At which biaxial strain in the (001) plane does the in-plane stress of NbWMo2 (Pm) reach -4.1 GPa, within 0.8 GPa? Calculations with PBEsol in VASP 6.6.1 answer this. For this question the available settings are -2, -1, +1 and +2 %, and the answer must be drawn from among them.

Starting at -2 %, we find -8.8 GPa.

The value so far is too low. Since more stretching needs more tensile stress, the next setting lies on the side that corrects this, and it is -1 %. It gives -4.1 GPa. The result meets the target of -4.1 GPa within the tolerance, which ends the search after two runs.